Using VASP 6.6.1 with PBE, 13 crystals of space group P-3m1 are screened one at a time for a density of 6.50 g/cm³, within 0.30 g/cm³.

For guidance, the table gives the already known mean atomic mass of every candidate.

```
candidate   mean atomic mass (u)
TaW3N4                        99
Hg3TeSe2                     148
In3Ni2                        92
Nb8CN7                        53
Nb2AlAsS4                     52
Hf2MoN3                       82
Mg3SeO2                       31
ScGa2InSe6                    77
ScCrAu2O4                     69
GePb2S3                       97
LaYAl2O6                      38
Co2PtSi6                      53
CdPb2Te3                     152
```

Within crystals of space group P-3m1, the mean atomic mass and the density have tended to rise together: those with a higher mean atomic mass mostly have a higher density. This informs the choice.

The first candidate is Hg3TeSe2, and its density comes out as 9.46 g/cm³. With the result too high, the search moves to TaW3N4, whose mean atomic mass is 99 u, a lower value. It yields 15.68 g/cm³. TaW3N4 goes against the rule of thumb, showing that mean atomic mass does not fully determine the result. Further candidates follow. Next, Mg3SeO2, picked for its lower mean atomic mass of 31 u because the last value was too high. It returns 3.90 g/cm³. The next choice follows a straight line through the last two results, which reaches the target at a mean atomic mass near 46 u. Nearest remaining is Nb2AlAsS4 (52 u), with 4.58 g/cm³. On a linear estimate, the target corresponds to a mean atomic mass of about 111 u. Running GePb2S3, the closest remaining candidate at 97 u, gives 6.57 g/cm³. That matches the target of 6.50 g/cm³, and the search ends after five runs.